At which biaxial strain in the (001) plane does the band gap of CsI (rock salt) reach 4.51 eV, within 0.01 eV? r2SCAN calculations in VASP 6.6.1 answer this. Runs are possible at -3, -1.5, 0, +1.5 and +3 %, and at no other setting.

At +1.5 %, the first calculation yields 4.39 eV.

This falls short of the target, and one point cannot tell the direction. A second run at 0 % gives 4.46 eV.

A straight line through the last two runs reaches the target at about -1.1 %. The nearest available setting, -1.5 %, gives 4.51 eV.

With this run the target 4.51 eV is met within the tolerance. The search is complete after three runs.